### Finding a target band gap among crystals of space group C2/m that contain oxygen

Using optB88-vdW in VASP 6.6.1, we calculate the band gap of 9 crystals of space group C2/m that contain oxygen one by one until a value of 1.85 eV, within 0.20 eV, is found. The crystal structures used here had been relaxed beforehand with PBE.

Before the search begins, the mean atomic mass is known for all candidates. The values are listed below.

```
candidate  mean atomic mass (u)
Hf5As5O2                 108.25
MgSiO3                    20.08
Al2O3                     20.39
MgGeO3                    28.99
NbO2                      41.63
La2AlNiO6                 45.95
MgSnO3                    38.20
Hf5N5O2                   82.87
La2AlFeO6                 45.66
```

Earlier results for crystals of space group C2/m that contain oxygen show that those with a higher mean atomic mass mostly have a smaller band gap. We use this to guide the choice among the candidates.

Our first calculation is for MgSiO3, and the result is 4.55 eV. We are above the target, so a crystal with a higher mean atomic mass comes next. For La2AlNiO6, with 45.95 u, the value is 0.22 eV. A straight line through the last two results puts the target at a mean atomic mass of about 36.21 u. Of the candidates left, MgSnO3 comes nearest, at 38.20 u, and it gives 1.98 eV. This crystal therefore meets the target of 1.85 eV within the tolerance, and the search ends after three runs.